**Finding the biaxial strain in the (001) plane that gives SiO2 (C222_1) a target minimum direct gap**

Calculations with HSE06@PBE in GPAW 26.7.0 are used to find out at which biaxial strain in the (001) plane the minimum direct gap of SiO2 (C222_1) equals 7.39 eV, to within 0.01 eV. The crystal structures used here were relaxed beforehand with PBEsol. Only the settings -0.75, 0, +0.75 and +1.5 % can be computed.

A first run is made at +1.5 %. It gives 7.36 eV. Because the first run was made at an extreme setting and came out too low, every remaining choice lies on one side of it. The workflow therefore moves to +0.75 %, and this run returns 7.39 eV. This value matches 7.39 eV within the tolerance, which ends the search.